Let's find the biaxial strain in the (100) plane at which the volume per atom of BaMnSb2 (I4/mmm) hits 28.28 Å³, within 0.09 Å³. We use VASP 6.6.1 with PBEsol for each run. The list of possible settings is short: -2.4, -1.2, 0, +1.2 and +2.4 %. Nothing outside that list can be run.

At +2.4 %, our first calculation comes out at 29.63 Å³. The value so far is too high. We know that stretching a crystal usually gives it more volume, so the next setting should be on the side this points to. That is +1.2 %, and it gives 29.18 Å³.

If we draw a straight line through the last two points, it hits the target near -1.2 %. So we run at -1.2 %, the closest available setting, and get 28.31 Å³. That is within the tolerance, and the search stops after three runs.